At which share of Se replaced by S does the band gap of HfSe2 (single layer) reach 0.490 eV, within 0.020 eV? I ran PBEsol calculations in VASP to find out. Calculations were possible at 0, 16.7, 66.7, 83.3 and 100 %, and at no other settings.

Run 1 at 100 % comes out at 1.107 eV.

First run: an extreme setting, and the value is too high. There is nothing further out in that direction, so the search moves the other way. 66.7 % gives 0.845 eV.

A straight line through the last two runs reaches the target at about 22 %. The nearest available setting is 16.7 %, which gives 0.525 eV.

The value is closer but not there yet, so 0 % is next. It gives 0.428 eV.

The target of 0.490 eV lies between the results for 0 % and 16.7 %, which are neighbouring settings, but neither result is within the tolerance. The closest is 16.7 %, with 0.525 eV. A straight line between the two results reaches the target at about 11 %.

The table below lists every run so far, oldest first.

```
share replaced (%)	band gap (eV)
100	1.107
66.7	0.845
16.7	0.525
0	0.428
```